The task is to find a mean nearest-neighbour distance of 2.36 Å, within 0.02 Å, among 16 crystals that contain iridium. Candidates are calculated one at a time using SevenNet-l3i5 in SevenNet.

We start from the mean atomic mass of each candidate, already available and shown below.

\begin{tabular}{lrr}
\hline
candidate & structure & mean atomic mass (u) \\
\hline
CuIrW2 & Pmm2 & 155.86 \\
NbIr & P4/mmm & 142.56 \\
CoRhIr2 & C2/m & 136.57 \\
La2In8Ir & P4/mmm & 126.24 \\
CoIrRu2 & I4/mmm & 113.32 \\
Ti2MnIr & P4/mmm & 85.72 \\
PtIrSi2 & Pmn2\_1 & 110.87 \\
SrScIr4 & F-43m & 150.24 \\
IrRu & R-3m & 146.64 \\
NiIr & P4/mmm & 125.46 \\
BaCuIrAs2 & I-4m2 & 108.59 \\
Ni2PtIrSi4 & Pm & 77.13 \\
IrSi & Pnma & 110.15 \\
AlNiCuIr & R3m & 85.36 \\
Ni2Pt3Ir5 & Cm & 166.37 \\
Ca2Ir2SO5 & Cm & 57.67 \\
\hline
\end{tabular}

Earlier results for crystals that contain iridium show that those with a higher mean atomic mass mostly have a larger mean nearest-neighbour distance. This guides the choice of candidates.

The calculation for La2In8Ir, the first candidate, yields a mean nearest-neighbour distance of 3.08 Å. The result exceeds the target. We move to a lower mean atomic mass and take Ca2Ir2SO5 (57.67 u), which yields 2.14 Å. A linear estimate from the last two results gives a mean atomic mass of about 73.72 u. The closest remaining candidate is Ni2PtIrSi4, at 77.13 u, which yields 2.36 Å. This is within the tolerance, so this crystal is the one sought.